### Screening crystals of space group Pm that contain phosphorus by formation energy

This search goes through 8 crystals of space group Pm that contain phosphorus for a formation energy of −0.541 eV/atom, within 0.050 eV/atom. PBEsol calculations in GPAW treat one candidate at a time.

For every candidate the mean atomic mass is known in advance:

| candidate | mean atomic mass (u) |
|---|---|
| Au2P3TeI2 | 108.5 |
| Ta2W3MoB2P2 | 109.3 |
| Na2PNO6 | 18.7 |
| Al2In2AsP3 | 56.4 |
| K2PNO6 | 21.9 |
| Ga4Sb2AsP | 78.5 |
| Fe3NiP4 | 43.8 |
| In6SbAsP4 | 84.1 |

For crystals of space group Pm that contain phosphorus, earlier results link a higher mean atomic mass to a higher formation energy in most cases, which helps pick the next candidate. For In6SbAsP4, the first candidate, the formation energy comes out as −0.173 eV/atom. That is too high, so the next candidate has a lower mean atomic mass: Al2In2AsP3, at 56.4 u. It gives −0.345 eV/atom. A linear estimate from the last two results gives a mean atomic mass of about 24.8 u. The closest remaining candidate is K2PNO6, with 21.9 u. It gives −1.554 eV/atom. A straight line through the last two results puts the target at a mean atomic mass of about 50.8 u. Fe3NiP4 comes nearest among those left, at 43.8 u, and gives −0.698 eV/atom. The search ends here without a match. Going by the results so far and the search rule, the wanted crystal should have a mean atomic mass between 43.8 u and 56.4 u. None of the untried candidates falls in that range. The closest result was that of Fe3NiP4, at −0.698 eV/atom.